## Finding the pressure that gives Ga3AlAs4 (P3m1) a target band gap

This search looks for the pressure that brings the band gap of Ga3AlAs4 (P3m1) to 0.493 eV within 0.020 eV, using GPAW with PBE. You can choose from 0, 1, 2, 3 and 4 GPa. Other settings cannot be run.

The first run, at 0 GPa, gives 0.405 eV. With the first run at the end of the range already too low, every remaining candidate lies on one side. The workflow picks 2 GPa and obtains 0.589 eV. From the last two runs, a linear estimate lands at about 1.0 GPa. The closest setting we have is 1 GPa. There the value is 0.501 eV. Since the value is within the tolerance, the workflow stops at this point.